# Locating a target Young's modulus among crystals that contain sulfur

Which of 14 crystals that contain sulfur has a Young's modulus of 104.36 GPa, within 4.00 GPa? We answer this by calculating candidates one by one with PBE in VASP 6.6.1.

Earlier calculations provide the volume per atom of each candidate, and we list these values here.

| candidate | volume per atom (Å³) |
|---|---|
| Si2SeS3 (C2) | 24.228 |
| Mg2ZnS3 (P3m1) | 22.081 |
| Pb6SeS5 (C2/m) | 27.408 |
| CdHg2S3 (P3m1) | 26.718 |
| B2TeS2 (I4_1md) | 17.070 |
| Ge4TeS3 (Pm-3m) | 22.166 |
| Y2PS (P4/mmm) | 21.917 |
| Cd3TeSeS (Cm) | 30.466 |
| Ge2CSO (Cc) | 18.195 |
| Cs2Al2SO3 (R-3m) | 20.954 |
| Zn4SO3 (P-43m) | 14.076 |
| Zn5TeSe3S (Imm2) | 23.997 |
| Ag4SeS (Amm2) | 23.664 |
| ZnCd3Te2SeS (Pmm2) | 30.245 |

Earlier results for crystals that contain sulfur show that those with a larger volume per atom mostly have a lower Young's modulus. This guides the choice of the next candidate.

For Ag4SeS, the first candidate, the result is 21.17 GPa.

Being below the target, this points to a smaller volume per atom, so we try Zn4SO3 at 14.076 Å³. It yields 101.53 GPa.

The result agrees with 104.36 GPa within the tolerance, so this is the crystal that was sought.